Our task is to find the strain along [010] under uniaxial stress at which CoRhAs (Pnma) has a volume per atom of 13.239 Å³, within 0.008 Å³. We shall do this by running MACE-MPA-0 calculations in MACE. You cannot pick any setting you like, though. A run can be carried out at 0, +1.2, +2.4 and +3.6 % only.

We begin at 0 %, which gives 13.184 Å³.

At the moment the value is too low. It helps to recall that stretching a crystal usually gives it more volume. Following this, we choose +1.2 %, and the result is 13.220 Å³.

That step was in the right direction but fell short, so we continue to +2.4 %, which gives 13.261 Å³.

The search stops here without a setting that works. For +1.2 % and +2.4 %, which sit side by side among the available settings, the results lie either side of 13.239 Å³ but both fall outside the tolerance. The better of the two is +1.2 %, at 13.220 Å³. A straight line between them crosses the target at about +1.8 %.